Search among crystals of four elements for a given effective electron mass

The question is which of 14 crystals of four elements has an effective electron mass of 0.37 mₑ, within 0.06 mₑ. I calculate the effective electron mass with PBE in VASP, one candidate at a time.

The candidates and their band gaps, taken from earlier calculations, are listed below.

```
candidate   structure  band gap (eV)
Sc6GaIn2N9      P-31m            1.0
LuScAl2O6         R32            4.0
Sc3Al4GaN8       R-3m            1.3
CaSc2ZrO6         R32            3.1
Zr2As3S12N         Pm            0.6
Li2AlGaO4      C222_1            3.8
MgCd6Te6Se         Cm            0.7
ZrSn2Pb3O9       Cmm2            2.2
Al6BAs6P         Imm2            1.0
Mg5TeSe2S2      I-4m2            1.8
Ba2TaAlO6       Fm-3m            3.5
La2CrAlO6         R-3            1.8
Al3GaB2P6          Pm            0.9
KLi4Ag3S4       P-43m            1.0
```

I picked the candidate using earlier results for crystals of four elements, where the effective electron mass is mostly larger when the band gap is larger.

First run: Al6BAs6P, giving 0.24 mₑ. That is too low, so the next candidate should have a larger band gap. I chose Sc3Al4GaN8, whose band gap is 1.3 eV. It gives 0.40 mₑ. The result meets the target value 0.37 mₑ, so this is the crystal I was looking for.